Finding the strain along [100] under uniaxial stress that gives SiGe2Sn (Pmm2) a target mean nearest-neighbour distance

The task is to find the strain along [100] under uniaxial stress that gives SiGe2Sn (Pmm2) a mean nearest-neighbour distance of 2.501 Å, to within 0.001 Å. The runs use GFN1-xTB in tblite. Calculations are available only at the following settings: -2.4, -1.6, -0.8 and 0 %.

We start at 0 % and obtain 2.507 Å.

The value so far is too high. Since stretching a crystal usually moves its atoms apart, the next run moves to -1.6 %, which gives 2.501 Å.

The search is complete, since the result now meets the target of 2.501 Å within the tolerance. It used two runs.